At which share of Ag replaced by In does the volume per atom of YAg (CsCl type) reach 24.732 Å³, within 0.100 Å³? This is answered with PET-OMAD-S calculations in UPET 0.3.1. Runs are available only at 0, 33.3, 66.7 and 100 %.

First run, at 0 %: 22.958 Å³. The first run used the setting at one end of the range, and its value came out too low. That leaves only the settings on one side, so 66.7 % is tried next. It gives 24.791 Å³. The result lies within tolerance. Total: two runs.